# Screening crystals that contain aluminium for a chosen value of the formation energy

Among 10 crystals that contain aluminium, we look for one with a formation energy of −2.63 eV/atom, within 0.10 eV/atom. Each candidate is calculated in turn, using SevenNet-0+D3(BJ) in SevenNet.

The mean atomic mass is already known for every candidate and is listed below.

```
candidate    structure  mean atomic mass (u)
Al4GaSb2P3         R3m                  51.4
AlGaIn2S6        P-6m2                  51.9
AlInCu2O4         C2/m                  41.6
Cs2AlInCl6       Fm-3m                  62.0
LaYAl2O6         P-3m1                  37.8
BaAl2SnO6          R32                  40.6
Al2Ga2SbAs3         Cm                  67.5
Sc2AlInN4         Pmma                  36.0
LaLuAl2O6         Pmma                  46.4
ScAlGa2O6           R3                  30.7
```

Earlier results for crystals that contain aluminium show that those with a higher mean atomic mass mostly have a higher formation energy. This guides the choice of the next candidate.

1. We calculate Sc2AlInN4 first and obtain −1.28 eV/atom.
2. To bring the value down, we pick ScAlGa2O6, whose mean atomic mass of 30.7 u is lower. This yields −2.65 eV/atom.

That matches −2.63 eV/atom within the tolerance, so this crystal is the one sought, found after two runs.